# Selecting a crystal by minimum direct gap among crystals that contain fluorine

We seek, among 13 crystals that contain fluorine, one whose minimum direct gap is 7.5 eV within 0.2 eV, calculating the minimum direct gap of one candidate at a time with r2SCAN in VASP 6.6.1.

Earlier calculations give the following values of formation energy for the candidates.

| candidate | structure | formation energy (eV/atom) |
|---|---|---|
| Na2PdF6 | Fm-3m | −2.1727 |
| Tl3SeO4F | I4/mcm | −1.1365 |
| NaMoO3F | P2_1/m | −2.4307 |
| CaMgNF | I-4m2 | −2.0414 |
| Cs2SnF6 | Fm-3m | −2.9975 |
| RbBe2BO3F2 | R32 | −3.0708 |
| CaF2 | Pnnm | −4.1738 |
| BaLiF3 | cubic perovskite | −3.8361 |
| Na2YTe2F | Cmmm | −1.9170 |
| AgHF2 | R-3m | −1.4080 |
| KGaF4 | I-4m2 | −2.8910 |
| Na3ScI4F2 | I4/mmm | −2.1097 |
| CaCdBiF | P4/nmm | −1.7766 |

Among crystals that contain fluorine, a higher formation energy has mostly gone with a smaller minimum direct gap in earlier results. The choice of candidate follows this trend.

Run 1, CaCdBiF: 0.8 eV.

The result falls short of the target. Next: CaF2, whose formation energy is lower (−4.1738 eV/atom). Result: 7.5 eV.

The target is 7.5 eV, and this crystal meets it. Total: two runs.